We have 9 point defects in crystals that contain zinc and want one with a maximum gap near the Fermi level of 3.683 eV, within 0.050 eV. The maximum gap near the Fermi level is calculated for one candidate at a time, with PBEsol using VASP.

For each candidate, the distance to the site's neighbours is known from earlier calculations:

\begin{tabular}{lrrr}
\hline
candidate & crystal structure & defect & mean distance to neighbours (Å) \\
\hline
ZnAl2O4 & spinel & 12.5\% Ga & 1.927 \\
Zn4CdS5 & I-4m2 & 25\% Li & 2.438 \\
Mg5ZnO6 & Cmmm & Cu-doped, cell of 48 atoms & 2.130 \\
Zn6TeSe3S2 & Pm & P-doped, cell of 24 atoms & 2.296 \\
ZnTe & P6\_422 & 8.33\% Bi & 2.673 \\
ZnBeSi2As4 & I-4 & Ga-doped, cell of 32 atoms & 2.446 \\
ZnS & P6\_3mc & Mo-doped, cell of 36 atoms & 2.319 \\
ZnSnO3 & R3c & Au-doped, cell of 40 atoms & 2.182 \\
MgZnSe2 & R3m & 25\% P & 2.501 \\
\hline
\end{tabular}

Since earlier results for point defects in crystals that contain zinc show that a larger distance to the site's neighbours mostly goes with a smaller maximum gap near the Fermi level, we can use the distance to the site's neighbours to guide the choice. The first candidate is Cu-doped Mg5ZnO6, with a maximum gap near the Fermi level of 2.024 eV. Below the target: a smaller distance to the site's neighbours is needed, and ZnAl2O4 with 12.5% Ga, at 1.927 Å, gives 3.680 eV. Since the result lies within the tolerance of the target, this is the crystal we were searching for.